The study seeks the strain along [110] under uniaxial stress at which ZrTi2N3 (I4/mmm) has a mean nearest-neighbour distance of 2.1230 Å, within 0.0006 Å. We run BLYP in SIESTA to find it. Runs are available at -2.25, -1.5, -0.75 and 0 % and at no other setting.

Our first run uses 0 % and returns 2.1308 Å.

It is known that stretching a crystal usually moves its atoms apart. As the present result is too high, the search continues with −0.75 % and finds 2.1271 Å.

A straight line through the two latest points meets the target near −1.58 %. At −1.5 %, the closest available setting, we obtain 2.1233 Å.

With this the search reaches 2.1230 Å within the tolerance and stops.